Searching among crystals that contain arsenic for a prescribed band gap

Calculations with GPAW, using PBEsol, are performed candidate by candidate in order to find which of 16 crystals that contain arsenic has a band gap of 0.429 eV, within 0.040 eV. Structural relaxation had been carried out in advance with PBE.

For each candidate, the mean atomic mass is available beforehand, as shown below.

```
candidate           mean atomic mass (u)
Ga8As7P (Cm)                       69.58
Al3AsPN (P3m1)                     33.47
In5AsP3N (Cc)                      75.60
K2Na2SiGeAs4 (C2)                  52.46
RbMg2AsS (I-4m2)                   48.21
AlGa3As3N (Cm)                     59.37
In6SbAs4P (P3m1)                   95.11
AlGa3As2P2 (Pmm2)                  55.99
Ta3Nb3As2P4 (Imm2)                 91.28
NiSnAs2 (R3m)                      81.81
B6AsP2N3 (P31m)                    20.31
Al2GaInAsP3 (Ima2)                 50.79
Na2PtAs2 (Cmcm)                    78.18
Ga2AsP (Cm)                        61.34
Ga4As3P (Amm2)                     66.83
Na4Au2SbAs (Amm2)                  85.32
```

Which candidate to try is decided with reference to crystals that contain arsenic, for which earlier work shows that a higher mean atomic mass is mostly accompanied by a smaller band gap.

Starting with Ga8As7P, one obtains a band gap of 0.304 eV. This is too low, so a crystal with a lower mean atomic mass is taken next: Ga2AsP, whose mean atomic mass is 61.34 u. It gives 0.724 eV. On a linear estimate from the last two results, the target corresponds to a mean atomic mass of roughly 67.13 u. The closest remaining candidate is Ga4As3P, at 66.83 u, which yields 0.435 eV. This crystal therefore meets the requirement, and the search is complete.